Crystals of space group Fd-3m: screening by maximum zone-centre phonon frequency without LO shift

The question considered here is which of 11 crystals of space group Fd-3m has a maximum zone-centre phonon frequency without LO shift of 349.46 cm⁻¹, within 20.00 cm⁻¹. The maximum zone-centre phonon frequency without LO shift is calculated for one candidate at a time with SevenNet-l3i5 in SevenNet. Previous calculations have established the volume per atom of all candidates. The values are collected in the table that follows.

```json
[
  {"candidate": "LiIn", "volume per atom (Å³)": 20.549},
  {"candidate": "La2Mn2O7", "volume per atom (Å³)": 12.758},
  {"candidate": "LiGa", "volume per atom (Å³)": 15.340},
  {"candidate": "Sc2Ti2O7", "volume per atom (Å³)": 10.963},
  {"candidate": "Sc2Sn2O7", "volume per atom (Å³)": 12.143},
  {"candidate": "LiAl", "volume per atom (Å³)": 16.004},
  {"candidate": "LiReO4", "volume per atom (Å³)": 14.450},
  {"candidate": "LiSi", "volume per atom (Å³)": 15.174},
  {"candidate": "Sr2NF", "volume per atom (Å³)": 19.338},
  {"candidate": "Ru3O4", "volume per atom (Å³)": 11.627},
  {"candidate": "Sc2Zr2O7", "volume per atom (Å³)": 12.444}
]
```

The choice follows a trend seen in earlier results for crystals of space group Fd-3m, in which a larger volume per atom mostly goes with a lower maximum zone-centre phonon frequency without LO shift. The search begins with La2Mn2O7. Its maximum zone-centre phonon frequency without LO shift is calculated to be 537.61 cm⁻¹. This is too high, so a crystal with a larger volume per atom is taken next: LiSi, whose volume per atom is 15.174 Å³. It gives 364.43 cm⁻¹. Its value lies within the tolerance, and this crystal is accordingly the one that was sought. The search required two runs.